### Search among crystals that contain nitrogen for a chosen density of states near the Fermi level

Among 8 crystals that contain nitrogen, which has a density of states near the Fermi level of 0.78 states/eV per atom, within 0.01 states/eV per atom? To find out, we calculated the density of states near the Fermi level of one candidate at a time with RPBE in Elk. We did not relax the structures again. They had already been relaxed with PBE. Before the search, the mean atomic mass of each candidate was already available. It is listed below.

```
candidate        mean atomic mass (u)
GaSbN2 (P-4m2)                     55
ZnBi3N (Pm-3m)                    141
Zr5CN4 (R-3m)                      52
Zr3NbN4 (Cmmm)                     53
ZnIr3N (Pm-3m)                    131
TaMoN2 (P-6m2)                     76
TiN (rock salt)                    31
NbMoN2 (P-3m1)                     54
```

In earlier results for crystals that contain nitrogen, the mean atomic mass and the density of states near the Fermi level mostly rise together, so that a higher mean atomic mass goes with a higher density of states near the Fermi level. We use this to pick candidates.

A first calculation for Zr3NbN4 gives 0.39 states/eV per atom. This is too low, so the next candidate should have a higher mean atomic mass. We chose ZnIr3N, with a mean atomic mass of 131 u, which gives 0.78 states/eV per atom. This crystal therefore meets the requirement, and no further candidates need to be calculated.